Which of 13 crystals with the Heusler structure has a degree of spin polarisation near the Fermi level of 55.74 %, to within 4.00 %? Candidates are calculated one after another with WC in FLEUR. The crystal structures had been relaxed with PBEsol before these calculations were performed. The mean atomic mass of each candidate is already known and is listed below.

```
candidate  mean atomic mass (u)
NiRh2Sn                    95.8
CrFe2Si                    47.9
FeRu2Si                    71.5
CoRu2Sn                    94.9
Co2WSi                     82.4
Co2MoSi                    60.5
AlFe2Mo                    58.7
MnFe2Si                    48.7
MnNi2Sb                    73.5
MnPd2Ge                    85.1
MnAlNi2                    49.8
NbMn2Al                    57.4
AlNi2Ru                    61.4
```

Earlier results for crystals with the Heusler structure show that those with a higher mean atomic mass mostly have a lower degree of spin polarisation near the Fermi level. This trend guides the choice of the next candidate.

1. The first candidate is MnNi2Sb, whose degree of spin polarisation near the Fermi level comes out as 9.46 %.
2. This lies below the target. With its lower mean atomic mass of 48.7 u, MnFe2Si is calculated next and gives 98.37 %.
3. The straight line defined by the last two results meets the target at a mean atomic mass of approximately 60.6 u. The next calculation is therefore for Co2MoSi, whose mean atomic mass of 60.5 u is the closest available, and it gives 30.63 %.
4. A straight line through the last two results puts the target at a mean atomic mass of about 56.1 u. Among the remaining candidates, NbMn2Al comes nearest, with 57.4 u, and it gives 92.30 %.
5. A linear estimate from the two most recent results places the target near a mean atomic mass of 59.2 u. The closest remaining candidate is AlFe2Mo (58.7 u), which yields 81.91 %.

The search ends here without a match. Judging by the results obtained so far and by the rule that guided the search, the crystal sought should have a mean atomic mass between 58.7 u and 60.5 u, yet none of the candidates not yet computed falls within that interval. The closest value found was that of Co2MoSi, at 30.63 %.